# LaTe (rock salt): reaching a target entropy at 298 K by varying the share of Te replaced by P

Target: an entropy at 298 K of 42.9 J/(K·mol of atoms) for LaTe (rock salt), within 0.5 J/(K·mol of atoms). The share of Te replaced by P is varied. Runs use PET-OMAD-S in UPET. Runs are available only at 0, 50, 75 and 100 %.

Starting at 100 % gives 38.6 J/(K·mol of atoms). The first run used the setting at the end of the range, and its value was too low. Only settings on one side remain. The next run uses 75 % and gives 40.1 J/(K·mol of atoms). A straight line through the two latest runs meets the target at about 28 %. At 50 %, the nearest setting, the run gives 42.7 J/(K·mol of atoms). This is within the tolerance. The search ends.